**Finding the pressure that gives ReTeS (R3m) a chosen mean nearest-neighbour distance**

We ask at which pressure the mean nearest-neighbour distance of ReTeS (R3m) reaches 2.4984 Å within 0.0009 Å, and answer this with PBE+D3(BJ) calculations in VASP 6.6.1. We compute this quantity only at 0, 1.5, 3 and 6 GPa.

The search begins at 0 GPa, which yields 2.5002 Å. The value so far is too high. Since pressure usually brings the atoms closer together, the next run uses 1.5 GPa, which gives 2.4955 Å. The results for 0 GPa and 1.5 GPa enclose the target of 2.4984 Å, but the available settings do not allow a closer approach. The nearest result comes from 0 GPa and equals 2.5002 Å. Linear interpolation gives an estimate of about 0.6 GPa for the target.